### Worked example: the shear strain between [110] and [001] at which Cd5Te4Se (I-4) reaches a given minimum direct gap

For Cd5Te4Se (I-4) we seek the shear strain between [110] and [001] that brings its minimum direct gap to 0.573 eV, allowing a tolerance of 0.008 eV. The calculations are run with PBEsol in VASP. The settings at which a run can be made are 0, +2.25, +4.5 and +6.75 %, and none besides.

A first calculation at +4.5 % yields 0.473 eV. Too low so far. To learn which way the value moves, we add a run at +2.25 %, which yields 0.531 eV.

Drawing a straight line through the two most recent results, we expect the target near +0.6 %. We therefore run at 0 %, the closest setting to hand, and obtain 0.579 eV. This is within the tolerance, so the search stops here.